For Ta2C (CdI2 type), the aim was to find the strain along [0001] under uniaxial stress at which the density reaches 14.64 g/cm³, to within 0.01 g/cm³. The calculations were made with PBE in VASP. As it stands, we can compute results at 0, +1, +2 and +3 % and at no other settings.

The calculation at 0 %, the first of the series, gave 14.81 g/cm³. With the result too high, I relied on the fact that stretching a crystal usually lowers its density. That points towards +2 %, which gave 14.64 g/cm³. As this is within the tolerance, no further runs were needed. The search took two runs in total.